Which of the 14 gold-doped crystals reaches a change in volume per atom of 2.67 %, within 0.10 %? To answer this, r2SCAN+D3(BJ) calculations in the unnamed code are run for one candidate at a time. Earlier calculations give the distance to the site's neighbours of each candidate, as listed below.

| candidate | crystal structure | defect | mean distance to neighbours (Å) |
|---|---|---|---|
| ZnHgS2 | P6_3mc | Au-doped, cell of 32 atoms | 2.45 |
| CuSbS2 | Pnma | Au-doped, cell of 32 atoms | 2.48 |
| Cd3Hg3Te4Se2 | Cm | Au-doped, cell of 24 atoms | 2.69 |
| ZnGa2S4 | P-42m | Au-doped, cell of 28 atoms | 2.44 |
| MgGeO3 | R-3 | Au-doped, cell of 40 atoms | 2.27 |
| BeCdHgSe3 | P3m1 | Au-doped, cell of 24 atoms | 2.56 |
| ZnO | wurtzite | Au-doped, cell of 36 atoms | 2.23 |
| HgS | zinc blende | Au-doped, cell of 54 atoms | 2.46 |
| Nb2PdSe2S4 | C2/m | Au-doped, cell of 45 atoms | 2.43 |
| ZnS | P6_3mc | Au-doped, cell of 48 atoms | 2.44 |
| In2Ag | I4/mcm | Au-doped, cell of 24 atoms | 2.91 |
| ZnCdSi2As4 | I-4 | Au-doped, cell of 64 atoms | 2.52 |
| TiSe2 | CdI2 type | Au-doped, cell of 27 atoms | 2.62 |
| ZrO2 | P2_1/c | Au-doped, cell of 24 atoms | 2.22 |

In earlier results for gold-doped crystals, the change in volume per atom is mostly smaller where the distance to the site's neighbours is larger. This is used to choose the next candidate.

Starting with Au-doped ZnGa2S4, the calculation gives 1.42 %. Too low. Next comes Au-doped MgGeO3, whose distance to the site's neighbours is smaller, at 2.27 Å, and its result is 2.68 %. This crystal is the one the search was looking for, found after two runs.